A search among crystals that contain barium for a wanted value of formation energy

Among 11 crystals that contain barium, I looked for one with a formation energy of −2.6111 eV/atom (within 0.0700 eV/atom), calculating candidates one by one with SevenNet-0 in SevenNet. The table below gives the volume per atom of the candidates, taken from earlier calculations.

```
candidate    structure  volume per atom (Å³)
BaSrTiPbO6        Pmm2                14.768
Ba3Zr2S7        I4/mmm                27.390
Ba3Sc2HfO9       P-3m1                14.956
BaCaNb2O6       P4/mmm                13.802
Ba2CeRuO6        Fm-3m                15.427
BaSrZrNbO6        P4mm                14.582
BaCaLiMgZn2         Pm                26.503
Ba2InAgO4       P4/mmm                19.544
Ba2TaBiO6         C2/m                16.242
KBa4Sb3O        I4/mcm                37.310
Ba3TaSn2O9      P4/mmm                14.823
```

For crystals that contain barium, previous results indicate that the volume per atom and the formation energy tend to rise together: where the volume per atom is larger, the formation energy is mostly higher as well. This informs the order of candidates. Starting with BaCaLiMgZn2, the result is −0.1510 eV/atom. The value is too high. Moving to a smaller volume per atom, the next candidate was BaCaNb2O6, with 13.802 Å³, and it gave −2.7392 eV/atom. Draw a straight line through the last two points. It reaches the target at a volume per atom of roughly 14.431 Å³. BaSrZrNbO6, at 14.582 Å³, is the closest match left. It gives −3.0038 eV/atom. For BaSrZrNbO6, the outcome departed from the target instead of approaching it, indicating that the volume per atom is only a rough guide. Since the result is below the target, I chose a crystal with a larger volume per atom, namely Ba2InAgO4 (19.544 Å³), which gave −1.8577 eV/atom. A linear estimate from the last two results points to a volume per atom near 16.282 Å³. The closest remaining candidate is Ba2TaBiO6, at 16.242 Å³, which gives −2.5910 eV/atom. This is the crystal in question, and the search ends after five runs.